Among 13 single layers, we look for one with an effective electron mass of 2.42 mₑ, to within 0.09 mₑ. Candidates are calculated one after another with PBEsol in VASP 6.6.1. The table gives the band gap of the candidates, taken from earlier calculations.

| candidate | band gap (eV) |
|---|---|
| ZnSiCl6 | 3.85 |
| Mn2AsPO6 | 0.97 |
| Al3GaIn4Se2S6 | 2.16 |
| Pb3SO6 | 2.68 |
| Mo4Te4Se3S | 1.38 |
| YTe2I2 | 1.02 |
| As2Te2S | 0.71 |
| Mo4Te3Se4S | 1.36 |
| Mo2Te2SeS | 1.27 |
| Pt3SnSe8 | 0.97 |
| Bi2Sb2TeSe5 | 0.60 |
| YTeI | 1.87 |
| Ge3Sn3Se8S4 | 0.31 |

Within single layers, earlier results show that candidates with a larger band gap mostly have a larger effective electron mass. The next candidate is chosen accordingly. For Mo2Te2SeS, the first candidate, the calculated effective electron mass is 0.74 mₑ. To raise the result, Pb3SO6 is taken next, with a larger band gap of 2.68 eV. It gives 0.58 mₑ. For Pb3SO6, the value moved away from the target. This shows that the band gap is not the only factor. We continue. Since the value is below the target, we move to a larger band gap and take ZnSiCl6, whose band gap is 3.85 eV. The result is 2.46 mₑ. This crystal meets the target 2.42 mₑ within the tolerance, so it is the one sought. The search ends after three runs.